Our target is a minimum direct gap of 4.054 eV, with a tolerance of 0.090 eV. The candidates are 12 crystals that contain lead. We compute their minimum direct gaps one by one with HSE06@PBE in GPAW 26.7.0. All crystal structures had been optimized with PBEsol before the calculations. The table below gives the known mean atomic mass of every candidate.

| candidate | structure | mean atomic mass (u) |
|---|---|---|
| Ca3PbO4 | C2/m | 48.9 |
| ZrSnPb2O6 | P4/mmm | 72.0 |
| Cs2Pb2I3Cl3 | P-4m2 | 116.7 |
| Mg2Zn3PbTe6 | P3m1 | 101.5 |
| Cs2Pb2H3Br3 | Pmm2 | 92.3 |
| Cs2Pb2Br3Cl3 | R-3m | 102.6 |
| MgPb2TeSe2 | P-3m1 | 120.7 |
| SrPbNF | R3m | 82.0 |
| ZrPbSeO2 | P4/mmm | 81.9 |
| MgPbSe2 | P3m1 | 97.4 |
| SrZrSnPbO6 | P4/mmm | 60.1 |
| Cd5PbTeSe5 | Cm | 107.6 |

For crystals that contain lead, earlier results link the mean atomic mass to the minimum direct gap. A higher mean atomic mass mostly comes with a smaller minimum direct gap. The search follows this trend. The first candidate is ZrSnPb2O6. Its minimum direct gap comes out as 3.567 eV. The last result lies below the target. We pick SrZrSnPbO6, since its mean atomic mass of 60.1 u is lower. Its result is 4.022 eV. That is close enough to 4.054 eV. This crystal is our answer.